## Tuning the density of states near the Fermi level of Rh (hcp) by thickness of a film with (10-11) faces

The aim is to find the thickness of a film with (10-11) faces at which the density of states near the Fermi level of Rh (hcp) reaches 1.770 states/eV per atom, within 0.005 states/eV per atom. Calculations with PBEsol in GPAW are used to answer this. Calculations are available only at 6.2, 8.2, 10.3 and 12.3 Å, so the question can be answered only for these settings.

The first run, at 10.3 Å, gives 1.711 states/eV per atom. Too low a value after one run leaves the direction open, so 8.2 Å is tried next and gives 1.745 states/eV per atom. Further along in the same direction, at 6.2 Å, the calculation gives 1.770 states/eV per atom, as the previous step was too short. Since the target of 1.770 states/eV per atom is met within the tolerance, the search stops here.